For KMgAs (P4/nmm), the biaxial strain in the (100) plane is sought at which the volume per atom equals 27.0 Å³, with a tolerance of 0.1 Å³. The values are obtained from calculations with PW91 in SIESTA 5.4.2. Calculations can be performed only at the following settings: -3, -1.5, 0, +1.5 and +3 %.

An initial calculation at 0 % yields 27.6 Å³.

The result so far is too high. The relation that stretching a crystal usually gives it more volume determines the side on which the search continues, and the calculation at −1.5 % yields 26.9 Å³. The result is therefore close enough to the target of 27.0 Å³, and the search ends after two runs.